The question is at which biaxial strain in the (001) plane the volume per atom of MnCuAs (P4/nmm) reaches 15.198 Å³, within 0.050 Å³. I approached it with MACE-MPA-0 calculations in MACE. The available settings are limited to -3, -1.5, 0, +1.5 and +3 %, so the answer has to be taken from among these.

At 0 %, the calculation gives 14.676 Å³.

At this point the result is too low. It is known that stretching a crystal usually gives it more volume, so the search moves to +3 %. This gives 15.184 Å³. This meets the target within the tolerance. The search is complete after two runs.